Among 15 films that contain tin, we look for one with a surface energy of 0.56 J/m², within 0.06 J/m². We calculate candidates one by one with r2SCAN+rVV10 in the unnamed plane-wave code. From earlier calculations, each candidate has the following mean nearest-neighbour distance:

```
candidate          crystal structure    film  mean nearest-neighbour distance (Å)
ZnSnAsP(010)                      Cc  12.2 Å                                 2.41
Sn3PbO8(010)                    Cmmm  10.4 Å                                 2.03
HfSnO4(010)                     Cmmm   3.5 Å                                 2.03
SnPb2Se3(11-20)                P-3m1  10.7 Å                                 2.90
La2Ni2Sn(100)                 P4/mbm   7.5 Å                                 2.58
SnPb2Te2Se(10-10)              P-3m1  15.7 Å                                 3.00
NiSn(010)                       Pnma   9.5 Å                                 2.51
CaSnO3(11-20)                    R-3  11.0 Å                                 2.08
BeCdSn2P4(100)                   I-4  14.2 Å                                 2.31
CoSn2(101)                    I4/mcm   8.2 Å                                 2.58
Ba4CdHgSn2(10-10)               R-3m   6.9 Å                                 3.39
NiIrSn4(101)                  P4/mmm   7.2 Å                                 2.67
AuPdSn8(010)                    C222  11.5 Å                                 2.77
Ca2SnO4(100)                    Pbam   5.7 Å                                 2.10
SnPbSeS(11-20)                   R3m  10.7 Å                                 2.67
```

For films that contain tin, earlier results link a larger mean nearest-neighbour distance to a lower surface energy in most cases. We let this steer the search. We start with CoSn2(101), whose surface energy comes out at 1.01 J/m². Too high. A larger mean nearest-neighbour distance should help, so we try SnPb2Se3(11-20) (2.90 Å) and get 0.59 J/m². With this crystal the search is complete after two runs, since it is the one we are looking for.